Selecting a crystal from films with (0001) faces by its ionisation energy

The target is an ionisation energy of 4.2 eV, within 0.2 eV, and the candidates are 13 films with (0001) faces. Calculations with PBEsol in VASP are run for one candidate after another.

Earlier calculations provide the band gap for every candidate, as shown in the following table.

```
candidate,crystal structure,film,band gap (eV)
InCu3O2(0001),R-3m,13.0 Å,0.28
MgSnO3(0001),R-3,4.7 Å,3.15
Ge15P2N18(0001),–,"8 Å, P at the surface",1.00
Sc2O3(0001),R-3c,9.4 Å,4.12
Al2S3(0001),R-3c,5.4 Å,1.99
AlGa3O6(0001),–,"9 Å, Al at the surface",3.09
GeSb2Te2Se2(0001),R-3m,13.0 Å,0.39
C(0001),P6_3/mmc,"18.7 Å, H-capped",2.29
Ga3NO3(0001),P6_3/m,4.7 Å,0.79
GeO2(0001),P3_221,11.4 Å,3.52
Si(0001),P6_3/mmc,"15.8 Å, H-capped",0.51
YOF(0001),R-3m,6.3 Å,4.75
AlGaO3(0001),R-3,13.3 Å,3.75
```

The choice of candidates is guided by earlier results for films with (0001) faces: there, a larger band gap mostly comes with a higher ionisation energy.

Starting with Sc2O3(0001), the calculated ionisation energy is 8.1 eV. To bring the value down, the next candidate should have a smaller band gap. The choice is InCu3O2(0001), at 0.28 eV, which gives 4.3 eV. That meets the target of 4.2 eV within the tolerance, and the search stops after two runs.